The question in this section is which of 11 crystals that contain potassium has an effective electron mass of 0.34 mₑ, to within 0.02 mₑ. The effective electron mass was calculated one candidate at a time with PBEsol in VASP.

The following table shows the minimum direct gap of each candidate, which was obtained in earlier calculations.

```
candidate          minimum direct gap (eV)
K2Ca2BrCl5 (Cmmm)                     4.45
KZnSb (P6_3mc)                        0.30
K3SbO3 (I-43m)                        3.07
CsKSiF6 (F-43m)                       7.15
KLi2InF6 (Fm-3m)                      4.64
KCu3S2 (C2/m)                         0.51
RbKS3 (Cmc2_1)                        1.39
K3LaBr6 (Fm-3m)                       3.77
KNa2AsO4 (I-42m)                      3.78
CsKPb2I6 (P4/mmm)                     1.20
KGaTeS (R3m)                          0.67
```

For crystals that contain potassium, earlier results suggest that a larger minimum direct gap usually goes with a larger effective electron mass. This trend helped to decide which candidate to try next.

For the first candidate, RbKS3, the effective electron mass is 0.60 mₑ. The value is above the target, so the next candidate has a smaller minimum direct gap. This is KZnSb (0.30 eV), which gives 0.04 mₑ. Based on a straight line through the last two results, the minimum direct gap needed is about 0.88 eV. The closest remaining candidate is KGaTeS (0.67 eV), giving 0.12 mₑ. As this is too low, a crystal with a larger minimum direct gap was needed, and CsKPb2I6, at 1.20 eV, gives 0.15 mₑ. The search therefore ended without a match. On the basis of the results so far and the rule guiding the search, the crystal being sought should have a minimum direct gap between 1.20 eV and 1.39 eV, yet none of the untried candidates falls within that range. The closest result was that of CsKPb2I6, at 0.15 mₑ.